Finding a crystal with a set volume per atom among crystals of space group P3m1

Which of 12 crystals of space group P3m1 had a volume per atom of 25.404 Å³, within 0.600 Å³? We calculated one candidate after another with r2SCAN+D3(BJ)-ATM in the unnamed plane-wave code. Below is the mean atomic mass of each candidate, which was known before the search.

```
candidate    mean atomic mass (u)
Zn3CdO4                     46.57
Si2GeSnC2                   45.26
MgZn3Se4                    67.04
MgZn3S4                     43.59
HfNb2SnS8                   61.62
Ti3ReSe3S5                  60.59
Zn8Te2Se3S3                 69.46
Ga3InTe2Se2                 92.14
InBPN                       42.65
SiSn7                      107.38
TaReTeS3                    98.49
MgZn3O4                     35.56
```

In earlier results for crystals of space group P3m1, the volume per atom was mostly larger when the mean atomic mass was higher. The candidates were chosen with this in mind.

For the first candidate, Zn3CdO4, the volume per atom came out as 12.722 Å³.

To bring the value up, we picked TaReTeS3, with a higher mean atomic mass of 98.49 u, and obtained 19.829 Å³.

This was too low, so the next candidate had a higher mean atomic mass: SiSn7, at 107.38 u. It gave 32.871 Å³.

The search ended without a match. Going by the results so far and the rule that guided the search, the wanted crystal should have had a mean atomic mass between 98.49 u and 107.38 u, but none of the untried candidates fell in that range. The closest result was that of TaReTeS3, at 19.829 Å³.